The question is which of 9 crystals of space group Cmmm that contain oxygen reaches a density of 4.141 g/cm³ within 0.080 g/cm³. Calculations with CHGNet 0.3.0 in the chgnet package address one candidate at a time.

The table lists the mean atomic mass of each candidate, known beforehand.

| candidate | mean atomic mass (u) |
|---|---|
| HfTi2WO8 | 48.84 |
| KLaCrO4 | 42.00 |
| TiRuO4 | 35.49 |
| HfVO4 | 48.90 |
| TaRuO4 | 57.67 |
| TiGeO4 | 30.75 |
| HfTi2MoO8 | 41.51 |
| Ti3SiO8 | 24.97 |
| NbSbO4 | 46.44 |

Earlier results for crystals of space group Cmmm that contain oxygen show that those with a higher mean atomic mass mostly have a higher density. This guides the choice of candidates.

Candidate 1, HfTi2WO8: density 6.969 g/cm³. A candidate with a lower mean atomic mass should bring the value down. The next one is Ti3SiO8, whose mean atomic mass is 24.97 u, and it gives 4.159 g/cm³. This is the crystal that was sought. The search ends.